Using PBEsol+DMFT in w2dynamics 1.1.5 on the bands of Quantum ESPRESSO 7.5, we calculate the Sommerfeld coefficient of 11 crystals that contain vanadium one by one until a value of 2.97 mJ/(K²·mol of atoms), within 0.07 mJ/(K²·mol of atoms), turns up. These calculations start from structures that had already been relaxed with r2SCAN. DMFT describes the paramagnet at 600 K.

We start from the maximum instantaneous d-shell moment of each candidate, known from earlier calculations:

```
candidate  structure  max. instantaneous moment of a d shell (μB)
V2GaC       P6_3/mmc                                         1.79
TiVN          P4/nmm                                         1.85
Hf3VCo4        Im-3m                                         2.41
VPd2            Immm                                         2.10
VCo2Si2       I4/mmm                                         2.08
VW2Si6          Fmmm                                         1.80
V2W3C5         P-6m2                                         1.75
VW3            Fm-3m                                         1.78
Zr2V2C3N        R-3m                                         1.79
V5S4            I4/m                                         1.86
VB2           P6/mmm                                         1.76
```

We choose candidates with one rule in mind: in earlier results for crystals that contain vanadium, those with a larger maximum instantaneous d-shell moment mostly had a larger Sommerfeld coefficient. We start with V5S4. Its Sommerfeld coefficient comes out as 2.10 mJ/(K²·mol of atoms). That's too low, so next is a crystal with a larger maximum instantaneous d-shell moment: VCo2Si2, at 2.08 μB. It gives 2.60 mJ/(K²·mol of atoms). Because the result is too low, VPd2 is calculated next. Its maximum instantaneous d-shell moment of 2.10 μB is larger, and it yields 2.93 mJ/(K²·mol of atoms). The value is within the tolerance, so the search ends with this crystal after three runs.